**Sifting through crystals that contain lead in pursuit of a given maximum zone-centre phonon frequency without LO shift**

We look for a crystal with a maximum zone-centre phonon frequency without LO shift of 104.93 cm⁻¹, within 20.00 cm⁻¹, among 8 crystals that contain lead, calculating one candidate after another with PBE+rVV10L in VASP. The table below gives the mean atomic mass, already known, for each of the candidates.

| candidate | structure | mean atomic mass (u) |
|---|---|---|
| SnPbO3 | cubic perovskite | 74.8 |
| PbZrO3 | cubic perovskite | 69.3 |
| HfPbO3 | cubic perovskite | 86.7 |
| La3Pb | Cu3Au type | 156.0 |
| PbSe | rock salt | 143.1 |
| SnPb3Se4 | Pm-3m | 132.0 |
| PbTiO3 | cubic perovskite | 60.6 |
| SnPb3Te4 | Pm-3m | 156.3 |

Among crystals that contain lead, a higher mean atomic mass has usually gone together with a lower maximum zone-centre phonon frequency without LO shift. That pattern steers the search.

1. The search opens with PbTiO3, and the result is 474.26 cm⁻¹.
2. The last result is too high. Going to a higher mean atomic mass means SnPb3Se4, with 132.0 u, and its result is 97.41 cm⁻¹.

That settles it: this is the crystal that meets the target of 104.93 cm⁻¹.